This section determines the pressure for which TaNbV2Si4 (Pmmm) has a lattice parameter b of 4.44 Å, with a tolerance of 0.01 Å. The calculations were done with VASP 6.6.1 at the PBEsol level. Calculations are available only at the following settings: 0, 4, 8 and 16 GPa.

Run 1 at 4 GPa gives 4.39 Å.

The current result is too low. Since pressure usually shortens the lattice parameters, the next run uses 0 GPa, on the side this indicates. It gives 4.44 Å. This meets the target of 4.44 Å within the tolerance, and the search stops here.